We seek the biaxial strain in the (110) plane at which Ag (fcc) has a strain normal to the plane of -0.71 %, to within 0.10 %, and we use MS-B86bl in VASP to find it. The setting must come from the list -1.5, -0.75, +0.75 and +1.5 %, as these are the only values at which a run is possible.

At +1.5 %, the starting point, the calculation yields -1.29 %. So far the value is too low. Given that a crystal that is stretched in a plane usually gets thinner across it, the search turns to -0.75 %, where the calculation yields 0.73 %.

Drawing a straight line through the last two results, we expect the target at about +0.85 %. The nearest setting we can use is +0.75 %, which yields -0.71 %. This lies within the tolerance, and the search ends after three runs.